### Which of the crystals that contain carbon has the wanted basal-plane lattice thermal conductivity at 300 K

The question is which of 9 crystals that contain carbon reaches a basal-plane lattice thermal conductivity at 300 K of 94.80 W/(m K), to within 7.00 W/(m K). Each candidate is calculated separately with PBEsol, using GPAW 26.7.0. The table below lists the Debye temperature for each candidate. These values come from earlier calculations.

| candidate | structure | elastic Debye temperature (K) |
|---|---|---|
| TiSnC2 | P-4m2 | 427.3 |
| GePbC2 | P-4m2 | 444.0 |
| GeC | wurtzite | 728.6 |
| TiSi2C3 | I-4m2 | 722.0 |
| SiC3 | P-4m2 | 1452.9 |
| ZrSiC2 | P3m1 | 487.1 |
| ZrGeC2 | P3m1 | 434.1 |
| TiSiC2 | P-4m2 | 590.3 |
| TiSi2C3 | P3m1 | 719.6 |

Earlier results for crystals that contain carbon show that those with a higher Debye temperature mostly have a higher basal-plane lattice thermal conductivity at 300 K. This rule guides the choice of the next candidate.

The first candidate is ZrGeC2. Its basal-plane lattice thermal conductivity at 300 K comes out as 52.77 W/(m K).

The result is below the target. The next choice is a crystal with a higher Debye temperature: TiSiC2, at 590.3 K. It gives 95.45 W/(m K).

The result lies within the tolerance around the target, which makes this crystal the answer to the search.